The question here is what strain along [0001] under uniaxial stress brings the product of resistivity and mean free path of NbB2 (P6/mmm) to 6.023 ×10⁻¹⁶ Ω m², to within 0.007 ×10⁻¹⁶ Ω m². Calculations with PBEsol in the unnamed plane-wave code answer it. For this check, the available settings are -1, -0.5, 0, +0.5 and +1 %, so the answer has to come from one of those.

The first calculation, at 0 %, gives 6.045 ×10⁻¹⁶ Ω m². That's too high, and one run doesn't show which way to go, so the next is at +0.5 %. It gives 6.027 ×10⁻¹⁶ Ω m². Good enough. The search ends here, after two runs in total.